The aim of this part is to find the pressure at which the lattice parameter a of CsReO4 (I4_1/amd) reaches 5.675 Å, to within 0.020 Å, using PBEsol calculations in GPAW. Only the settings 0, 2, 4, 6 and 8 GPa were available for the runs.

I started with a run at 0 GPa, which gives 5.894 Å. It is known that pressure usually shortens the lattice parameters. As the current value was too high, this pointed towards 4 GPa, and that run returned 5.556 Å. From a linear estimate based on the last two runs, the target should be reached at about 2.6 GPa. Running at the nearest available setting, 2 GPa, gives 5.680 Å. This is close enough to the target of 5.675 Å, so the search ended after three runs.

The following table brings together each of these runs, listed in the order they were done.

| pressure (GPa) | a (Å) |
|---|---|
| 0 | 5.894 |
| 4 | 5.556 |
| 2 | 5.680 |